**Which of the crystals of space group I-4m2 that contain phosphorus meets a target longitudinal speed of sound?**

This study searches 10 crystals of space group I-4m2 that contain phosphorus for a longitudinal speed of sound of 5.9 km/s within 0.1 km/s. Each candidate is evaluated in turn with PBEsol as implemented in VASP.

The volume per atom of each candidate, known from earlier calculations, is listed below.

<table>
<tr><th>candidate</th><th>volume per atom (Å³)</th></tr>
<tr><td>GaIn2Bi2P</td><td>31.3</td></tr>
<tr><td>AlIn2AsP2</td><td>24.4</td></tr>
<tr><td>AlGa2SbP2</td><td>22.8</td></tr>
<tr><td>Y2AsPO8</td><td>12.5</td></tr>
<tr><td>AlB2SbP2</td><td>16.5</td></tr>
<tr><td>InB2PN2</td><td>10.7</td></tr>
<tr><td>Al2In3P5</td><td>23.3</td></tr>
<tr><td>Sc2AsPO8</td><td>11.1</td></tr>
<tr><td>Al2GaAs2P</td><td>22.0</td></tr>
<tr><td>AlGa2PN2</td><td>13.5</td></tr>
</table>

Previous results for crystals of space group I-4m2 that contain phosphorus reveal an inverse correlation: those with a larger volume per atom mostly exhibit a lower longitudinal speed of sound. This informs the order of evaluation. The search starts with GaIn2Bi2P, yielding 3.3 km/s. As this falls short of the target, a crystal with a smaller volume per atom is chosen next: Al2GaAs2P, with 22.0 Å³, which gives 5.9 km/s. This crystal thus satisfies the target, and the search ends after two runs in total.